This memo tracks a search through 10 crystals that contain tantalum for an elastic constant C12 of 62.38 GPa, within 1.00 GPa. Each candidate is run separately with PBE+D3(BJ) in VASP.

Here is the formation energy of each candidate, taken from earlier calculations:

```
candidate  structure  formation energy (eV/atom)
TaMoS4         P-6m2                     -1.0709
TiTaSe4        P-6m2                     -0.8950
TaS2             R3m                     -1.1678
TaSeS         P6_3mc                     -0.9901
HfTaSe4        P-6m2                     -0.9596
TaS2       CdI2 type                     -1.1529
TaWS4          P-6m2                     -1.0422
TaSe2      CdI2 type                     -0.7899
TaPbPCl         P3m1                     -0.5885
TaSe2       P6_3/mmc                     -0.8004
```

Earlier work on crystals that contain tantalum gives a useful rule of thumb: higher formation energy, mostly lower elastic constant C12. That is what steers the next pick.

Our first run is on TaSeS, which gives 59.45 GPa. Below target, so on to TaWS4, where the formation energy is lower (-1.0422 eV/atom). It gives 61.02 GPa. The straight line through the two most recent results hits the target at about -1.0873 eV/atom in formation energy. Nearest remaining is TaMoS4, at -1.0709 eV/atom, giving 61.84 GPa. So this is the one, and the search ends here.